To find which of 16 crystals that contain lanthanum reaches a formation energy of -1.5753 eV/atom to within 0.0700 eV/atom, candidates were calculated in turn using SevenNet-l3i5 as implemented in SevenNet.

Earlier calculations give the volume per atom for each candidate, as shown below.

```
candidate           volume per atom (Å³)
La2AlGaO6 (I4/m)                  11.604
La5AlO9 (P3m1)                    15.471
LaLuAl2O6 (P-3m1)                 12.511
La2TiGaO6 (R-3)                   12.329
LaYSi2O7 (C2/c)                   14.219
La4MgZnO8 (Cmmm)                  13.960
LaHfNO2 (Imma)                    14.017
LaLuIn2O6 (I-42m)                 13.741
LaY2AlO6 (P3m1)                   13.368
LaLuAl2O6 (P4/mmm)                10.492
LaN (rock salt)                   18.686
LaInAu2O4 (C2/m)                  17.717
La2TiPbO6 (R-3)                   15.456
LaTaGe2O8 (I-4m2)                 12.969
NaLaHf2O6 (I-42m)                 13.501
LaAg2 (Imma)                      25.163
```

For crystals that contain lanthanum, earlier calculations indicate that the formation energy is mostly higher where the volume per atom is larger. The search made use of this. A calculation for La2TiGaO6, the first candidate, yields -2.9410 eV/atom. The value being too low, the search turns to LaInAu2O4, which has a larger volume per atom (17.717 Å³). Its calculated value is -1.5517 eV/atom. This crystal is therefore the one that was sought, and the search ended there.